### Crystals that contain silicon: search for a set density

The aim was to find which of 15 crystals that contain silicon had a density of 4.9 g/cm³, within 0.1 g/cm³. The density was calculated with MACE-MPA-0 in MACE, one candidate at a time.

The candidates and their known values of mean atomic mass were as follows.

| candidate | structure | mean atomic mass (u) |
|---|---|---|
| BaSiSO6 | F-43m | 32.61 |
| CeSi | Pnma | 84.10 |
| HfSi2N4 | Pm | 41.53 |
| Si5Ge | Pm | 35.51 |
| VSiGe | F222 | 50.55 |
| HfTi3Si4 | Pmmm | 54.30 |
| Co2NiSi6 | C2/m | 38.34 |
| Si2Ge3Pb | P3m1 | 80.21 |
| CoNi2Ru2Si10 | Imm2 | 43.95 |
| NdMn6Si6 | P6/mmm | 49.41 |
| Si4Sn5Pb7 | P3m1 | 134.77 |
| Zn3CdSi2Ge2O12 | P1 | 35.10 |
| Hf2Si6GeC7 | P3m1 | 42.64 |
| Hf3Si2Ge2SnO16 | Pmm2 | 46.32 |
| Pt7SiGe | P3m1 | 162.92 |

In earlier results for crystals that contain silicon, those with a higher mean atomic mass had mostly shown a higher density. The candidates were selected on this basis. The first candidate was HfTi3Si4, with a density of 5.9 g/cm³. This was too high, so a crystal with a lower mean atomic mass came next: HfSi2N4, with 41.53 u. It gave 5.6 g/cm³. Since the value was above the target, the search moved to a lower mean atomic mass with BaSiSO6, at 32.61 u, which gave 4.9 g/cm³. With this result, the crystal that had been sought was found after three runs.